Using PBEsol in VASP, I calculate the mean nearest-neighbour distance of 12 crystals that contain gold one at a time until one gives 2.6890 Å within 0.0200 Å. The mean atomic mass of each candidate is already known and is listed below.

| candidate | structure | mean atomic mass (u) |
|---|---|---|
| GaAuTeSe | P3m1 | 118.32 |
| Mg2AuRh | P4/mmm | 87.12 |
| CoNi2AuSi4 | Pm | 60.70 |
| CdAu2Sn | F-43m | 156.26 |
| BeAu | CsCl type | 102.99 |
| Y2AgAu | Heusler | 120.66 |
| Co3Au3Ru2 | P4mm | 121.23 |
| Cu3Au3Sn5Bi | P3m1 | 132.01 |
| LaGaAu | P6_3/mmc | 135.20 |
| KMnAuS2 | I-4m2 | 71.03 |
| ScAu2 | cubic Laves | 146.30 |
| Au2P | cubic Laves | 141.64 |

Earlier results for crystals that contain gold show that those with a higher mean atomic mass mostly have a larger mean nearest-neighbour distance. I used this to choose among the candidates. The first candidate is CoNi2AuSi4, with a mean nearest-neighbour distance of 2.2919 Å. That is too low, so I take a crystal with a higher mean atomic mass next: GaAuTeSe, with 118.32 u. It gives 2.5077 Å. The result is too low. I move to a higher mean atomic mass and try Au2P (141.64 u), which gives 2.8421 Å. Drawing a straight line through the last two results, I expect the target at a mean atomic mass of about 130.96 u. Cu3Au3Sn5Bi, with 132.01 u, is nearest and gives 2.6764 Å. It matches the target of 2.6890 Å, so the search ends with this crystal.